The task is to find, among 12 films with (10-10) faces, one with a maximum atomic spin moment of 2.415 μB, within 0.200 μB. Candidates are calculated one by one with PBE in CP2K 2026.2.

Below is the density of states near the Fermi level for each candidate, taken from earlier calculations.

| candidate | crystal structure | film | DOS within 0.2 eV of the Fermi level (states/eV per atom) |
|---|---|---|---|
| Nb3Mn3Sn2As4(10-10) | – | 9 Å, Sn at the surface | 0.786 |
| NbV3C2(10-10) | – | 10 Å, Nb at the surface | 0.731 |
| Nb3Mn3As4P2(10-10) | – | 9 Å, P at the surface | 0.654 |
| Ti9Nb2(10-10) | – | 14 Å, Nb at the surface | 1.249 |
| Nb3Mn3Bi2As4(10-10) | – | 9 Å, Bi at the surface | 0.712 |
| NbMnAs2(10-10) | – | 9 Å, As at the surface | 0.690 |
| TaV3C2(10-10) | – | 10 Å, Ta at the surface | 0.729 |
| MnZn3O4(10-10) | – | 11 Å, Mn at the surface | 0.056 |
| CrTe(10-10) | NiAs type | 3.6 Å | 0.356 |
| Nb4V2C3(10-10) | – | 8 Å, V at the surface | 0.704 |
| Ti3SeS2(10-10) | – | 8 Å, Se at the surface | 0.813 |
| Ta4V2C3(10-10) | – | 8 Å, V at the surface | 0.641 |

In films with (10-10) faces, the maximum atomic spin moment is mostly smaller where the density of states near the Fermi level is higher. Earlier results show this, and we use it to choose.

Start with Ti9Nb2(10-10). Result: 0.000 μB. Since the result is too low, the next candidate has a lower density of states near the Fermi level. This is Ti3SeS2(10-10), with 0.813 states/eV per atom. Its result: 0.915 μB. The last two results define a straight line. It meets the target near a density of states near the Fermi level of 0.098 states/eV per atom. Closest left: MnZn3O4(10-10), at 0.056 states/eV per atom, giving 4.832 μB. From the last two results, a straight line gives a density of states near the Fermi level of about 0.523 states/eV per atom. The candidate Ta4V2C3(10-10), at 0.641 states/eV per atom, is nearest. It gives 1.905 μB. The value falls short. The choice moves to a lower density of states near the Fermi level: CrTe(10-10), at 0.356 states/eV per atom. It gives 4.432 μB. After five runs, no crystal was found. The wanted crystal should have a density of states near the Fermi level from 0.356 states/eV per atom to 0.641 states/eV per atom. This follows from the results and from the rule that guided the search. None of the remaining candidates falls in that window. The nearest value came from Ta4V2C3(10-10): 1.905 μB.